Density across crystals that contain rhenium: finding a crystal with a set value

Among 12 crystals that contain rhenium, we search for one with a density of 8.5 g/cm³ within 0.6 g/cm³, calculating each candidate separately with r2SCAN in VASP.

For every candidate, the mean atomic mass is known in advance:

```
candidate,structure,mean atomic mass (u)
YRe2GeC,Cmcm,109
Re2MoO9,P4/mmm,51
Re2MoSe4,P1,112
ReWMoSe9,P3m1,98
GaIrRe6,P4/nmm,172
OsRe,Pmma,188
K2ReBr6,Fm-3m,83
AlRe2B2,Cmmm,84
ReWMoO9,P3m1,51
ReMoO6,P4/mmm,47
TiReGe,P-62m,102
ReW3O12,I4mm,58
```

Among crystals that contain rhenium, earlier results show that the density is mostly higher where the mean atomic mass is higher. This rule guides the search.

For ReWMoO9, the first candidate, the result is 6.2 g/cm³. As the value falls short of the target, the next candidate should have a higher mean atomic mass. This is ReW3O12, at 58 u, which gives 7.0 g/cm³. Too low, then. Next is K2ReBr6, whose mean atomic mass of 83 u is higher, and it yields 4.3 g/cm³. Against the rule of thumb, the result for K2ReBr6 moved away from the target, so mean atomic mass is not all that counts. The search continues. To bring the value up, the next candidate has a higher mean atomic mass: Re2MoSe4 (112 u). It returns 8.6 g/cm³. The search ends with Re2MoSe4 at 8.6 g/cm³, after four runs.